This section describes a search for the biaxial strain in the (010) plane that brings the strain normal to the plane of Zn3CdTe2S2 (Cmm2) to 1.27 %, within 0.20 %. All runs use PET-MAD-S 1.6 in UPET. Calculations are available only at the following settings: -2, -1, +1 and +2 %.

At +1 %, the starting point, the calculation returns -0.77 %. The present value is too low. As a crystal that is stretched in a plane usually gets thinner across it, the appropriate next setting is -2 %. The calculation at this setting gives 1.65 %. The target is enclosed by the runs at -2 % and +1 %. A calculation at -1 %, which lies between them, gives 0.75 %. The target of 1.27 % lies between the results for -2 % and -1 %, which are neighbouring settings, but neither result is within the tolerance. The closer of the two is -2 %, with 1.65 %. Linear interpolation between the two results places the target at about -1.6 %.